**Search over biaxial strain in the (10-10) plane for the minimum direct gap of GaP (R-3m)**

GaP (R-3m): vary biaxial strain in the (10-10) plane until the minimum direct gap is 1.869 eV (tolerance 0.010 eV). Calculated with HSE06@PBE using GPAW. Before the runs, all structures had been relaxed with PBE. Runs are available only at -2.4, -1.6, -0.8 and 0 %.

First run at -2.4 % gives 1.647 eV. Result of the first run is below the target. That run already sat at the limit of the range, so the search can only move one way. -0.8 % gives 1.792 eV. Estimate by straight line: +0.05 %. Next run at 0 %: 1.863 eV. This is within the tolerance around the target of 1.869 eV, so the search ends here after three runs.

Run list, in order of execution:

```
strain (%)  minimum direct gap (eV)
-2.4                          1.647
-0.8                          1.792
0                             1.863
```